**MgZn4S5 (R3m): adjusting the biaxial strain in the (0001) plane to obtain a set volume per atom**

The question was at which biaxial strain in the (0001) plane MgZn4S5 (R3m) would have a volume per atom of 20.16 Å³, to within 0.06 Å³. Calculations with r2SCAN in the unnamed code were used to answer it. Runs were possible only at the settings -1.5, 0, +1.5 and +3 %, so the calculations were limited to these values.

The search began at +3 %, with a result of 20.99 Å³. At this point the value was too high. From physics, stretching a crystal usually gives it more volume. Following this, +1.5 % was run next and gave 20.58 Å³. A straight line through the last two runs reached the target at about 0.0 %. The nearest available setting was 0 %, which gave 20.17 Å³. This was within the tolerance of the target, so the search ended.